Problem: which of 12 crystals of space group Cm has a formation energy of -2.5985 eV/atom within 0.1000 eV/atom? The formation energy is calculated one candidate at a time with LDA in Quantum ESPRESSO. The mean atomic mass of each candidate, known beforehand, is given in the table.

```
candidate      mean atomic mass (u)
Ti3WO8                        37.95
Al4Cd2Se5S3                   58.84
Ga6SbN5                       50.84
ZnCd2SeS2                     72.22
Rh5Mo                        101.75
Ru5Mo                        100.22
GaIn3N4                       58.78
Mg2CdHg2Te3S2                100.91
GaInCd3GeO8                   51.60
Al3B5N8                       15.44
TiZnWO6                       43.68
Mg3Hg2Te3S2                   92.10
```

Earlier results for crystals of space group Cm show that those with a higher mean atomic mass mostly have a higher formation energy. This guides the choice of the next candidate.

The first run, on Mg2CdHg2Te3S2, yields -0.5576 eV/atom.

Too high. Next: Ti3WO8, with a lower mean atomic mass (37.95 u). Result: -3.1027 eV/atom.

A linear estimate gives about 50.42 u for the mean atomic mass required. Among the candidates not yet calculated, Ga6SbN5 is closest at 50.84 u. Its result is -0.4575 eV/atom.

A straight line through the last two results puts the target at a mean atomic mass of about 40.41 u. Of the crystals left, TiZnWO6 comes nearest, with 43.68 u, and gives -2.5493 eV/atom.

With this result the crystal matches the target of -2.5985 eV/atom within the tolerance, and the search stops.